For Li2S (antifluorite), the biaxial strain in the (001) plane is to be found at which the mean nearest-neighbour distance comes to 2.4566 Å ± 0.0020 Å. Each setting is calculated with MS2 in GPAW 26.7.0. Calculations are available only at the following settings: -2, -1, 0, +1 and +2 %.

Run 1 is made at -2 %. It gives 2.4315 Å.

The value so far is too low. Since stretching a crystal usually moves its atoms apart, the next run moves to 0 %, which gives 2.4553 Å.

The deviation from the target is now within the tolerance. The search therefore ends after two runs.